The question is at which pressure the mean nearest-neighbour distance of Li2Te (antifluorite) reaches 2.7111 Å, within 0.0070 Å. Calculations with r2SCAN in the unnamed code provide the answer. Calculations are available only at 0, 2, 4 and 6 GPa, so the search is confined to these settings.

The first calculation, at 0 GPa, gives 2.8203 Å. It is known that pressure usually brings the atoms closer together. As the result so far was too high, the search continued with 4 GPa, yielding 2.7112 Å. That result falls within the tolerance, which brought the search to an end.